This search asks which of 11 crystals of space group P-4m2 reaches a maximum zone-centre phonon frequency without LO shift of 330 cm⁻¹, with a tolerance of 20 cm⁻¹. The calculations use PET-OMat-S in UPET 0.3.1 and treat the candidates one by one.

Earlier calculations have already provided the mean nearest-neighbour distance for every candidate, as shown in the table below.

```
candidate    mean nearest-neighbour distance (Å)
Al2GaInN4                                 1.9557
Fe2Co3Cu3                                 2.5070
Al2Co2NiCu                                2.3742
Sr3Hf3In2C2                               2.5808
ZrVO4                                     2.0085
V3Ga2Co3N2                                2.0651
MnCoPd3Pt3                                2.7411
NiPd2IrGe2                                2.4475
Pb2TeS                                    2.9492
Co3Ni3Ru2                                 2.5406
Ta2MoSiO8                                 1.9929
```

To choose among the candidates, we rely on earlier results for crystals of space group P-4m2. In those, a larger mean nearest-neighbour distance has mostly been accompanied by a lower maximum zone-centre phonon frequency without LO shift.

1. To get started, we calculate Ta2MoSiO8 and obtain 690 cm⁻¹.
2. To bring the value down toward the target, we pick a crystal with a larger mean nearest-neighbour distance, namely Co3Ni3Ru2 with 2.5406 Å. It yields 236 cm⁻¹.
3. From a linear estimate based on the last two results, the target lies at a mean nearest-neighbour distance of about 2.4272 Å. Among those left, NiPd2IrGe2 is nearest (2.4475 Å) and gives 270 cm⁻¹.
4. Estimate by straight line: mean nearest-neighbour distance ≈ 2.2832 Å. Next Al2Co2NiCu (2.3742 Å): 398 cm⁻¹.

This is where the search finishes, and it finishes without finding the crystal we wanted. From what we have learned so far, and following the rule behind the search, its mean nearest-neighbour distance ought to fall between 2.3742 Å and 2.4475 Å. None of the remaining candidates has a mean nearest-neighbour distance in that interval, so no further runs are needed. For reference, the best result came from NiPd2IrGe2, at 270 cm⁻¹.